### Locating the pressure at which Ge2TeSe (P4/mmm) reaches a target volume per atom

Calculations with PBEsol in GPAW determine the pressure at which Ge2TeSe (P4/mmm) has a volume per atom of 23.053 Å³, to within 0.040 Å³. Runs are available only at 0, 0.5, 1, 1.5 and 2 GPa.

Run 1 at 0 GPa yields 23.590 Å³.

Pressure lowers the volume per atom. With the value too high, the next run uses 1 GPa and gives 23.218 Å³.

The last two runs, joined by a straight line, put the target near 1.44 GPa. The run at 1.5 GPa, the closest setting available, gives 23.044 Å³.

This is within tolerance. The search ends.